The goal is an energy above the undeformed crystal of 13 meV/atom, within 3 meV/atom, for Ir (fcc). The setting to adjust is the biaxial strain in the plane normal to [001], and each run uses r2SCAN in the unnamed code. Runs can only be set up at the following settings: -3, -2.5, -2, -1.5, -1 and -0.5 %.

At -1 %, the first run gives 6 meV/atom. So far the result is too low, and it is known that the energy rises as the crystal is deformed further. The search therefore continues with -2 % and obtains 26 meV/atom.

The target lies between the results at -2 % and -1 %, so the next run is at -1.5 %, between the two. It gives 14 meV/atom. The target of 13 meV/atom is now met within the tolerance, and the search is complete.

In the table that follows, the runs described above are given in the same order as they were run.

```
strain (%)  energy above the undeformed crystal (meV/atom)
-1                                                       6
-2                                                      26
-1.5                                                    14
```